For NaNbO3 (P4mm), the shear strain between [001] and [110] is sought at which the band gap equals 3.780 eV within a tolerance of 0.020 eV. The calculations use RS-DDH in VASP. The geometries on which these values rest were obtained by relaxation with HSE06. At settings other than 0, +1.8, +3.6 and +5.4 %, no runs could be done.

The calculation at 0 % serves as a starting point and gives 3.406 eV. Since the search began at an end of the range and the result there is too low, only one side of the range is left to examine. The calculation at +3.6 % gives 3.694 eV. A straight line through the last two runs reaches the target at about +4.7 %. The nearest available setting is +5.4 %, which gives 3.778 eV. This lies within the tolerance, and the search ends after three runs.